### Tuning the volume per atom of TaNbO5 (Pm) by biaxial strain in the (001) plane

Target: a volume per atom of 13.61 Å³ for TaNbO5 (Pm), within 0.03 Å³. Setting varied: biaxial strain in the (001) plane. Method: PET-OMAD-S in UPET. Only the settings -1.6, -0.8, 0, +0.8 and +1.6 % can be used here, so any value in between has to be judged from these runs.

The first run, at 0 %, gives 13.77 Å³. At this point the result is too high. It is known that stretching a crystal usually gives it more volume. Following that, the next run uses -1.6 %, and the value there is 13.47 Å³.

Fitting a straight line to the last two runs gives about -0.85 %. The nearest available setting, -0.8 %, yields 13.62 Å³. This falls inside the tolerance, so no further runs are needed. In total the search took three runs.